### Finding a crystal of the right refractive index among crystals that contain yttrium

Which of the 14 crystals that contain yttrium has a refractive index of 2.34, within 0.04? We calculate the refractive index of one candidate after another with PBEsol in VASP 6.6.1. We begin from the band gaps obtained in earlier calculations, shown for each candidate in the table that follows.

| candidate | band gap (eV) |
|---|---|
| KYF4 (R-3m) | 7.21 |
| LaYS3 (P3m1) | 2.04 |
| YScO3 (P3m1) | 3.62 |
| Y3BiS2O4 (Amm2) | 2.26 |
| Y2S3 (P-3m1) | 1.60 |
| NaYO2 (P6_3/mmc) | 1.95 |
| YV2BiO8 (I-4m2) | 2.66 |
| Y2AsPO8 (I-4m2) | 4.22 |
| YPS4 (I-4) | 1.41 |
| Y2C3N6 (C2/m) | 2.36 |
| LuYV2O8 (I-4m2) | 2.88 |
| Y2Tl2TeS3 (Cm) | 1.34 |
| RbYTe2 (R-3m) | 1.16 |
| YAgSe2 (P3m1) | 1.52 |

Within crystals that contain yttrium, those with a larger band gap have in earlier results mostly shown a lower refractive index, so the band gap serves as a guide when choosing among the candidates. We start with Y2C3N6 and obtain a refractive index of 2.16. That is too low, so the next candidate should have a smaller band gap: Y2S3, with 1.60 eV, which gives 2.73. A straight line through the last two results puts the target at a band gap of about 2.12 eV. Of the candidates left, LaYS3 comes nearest with 2.04 eV, and it gives 2.73. Since the result is above the target, we turn to a crystal with a larger band gap, namely Y3BiS2O4 (2.26 eV). It gives 2.60. After four runs, the search stops without finding the crystal it was meant to find. The rule behind the search and the values obtained so far place the wanted band gap between 2.26 eV and 2.36 eV, but no remaining candidate has a band gap in that range. Of the crystals computed, Y2C3N6 came closest, with 2.16.